At which strain along [001] under uniaxial stress does the band gap of TaNbO5 (Pmm2) reach 1.93 eV, within 0.01 eV? You answer this with PBE calculations in GPAW. For this task, you pick your runs from -3, -2, -1 and 0 % and from nothing else.

At −3 %, the first calculation yields 1.74 eV. Since the first run sits at an end of the available range and falls short of the target, the search continues on the one side that is left. The next run uses −2 % and gives 1.83 eV. A straight line through the two latest points meets the target at roughly −0.9 %. At −1 %, the nearest setting, the result is 1.93 eV. At −1 % the result, 1.93 eV, lies within the tolerance. This takes three runs in total.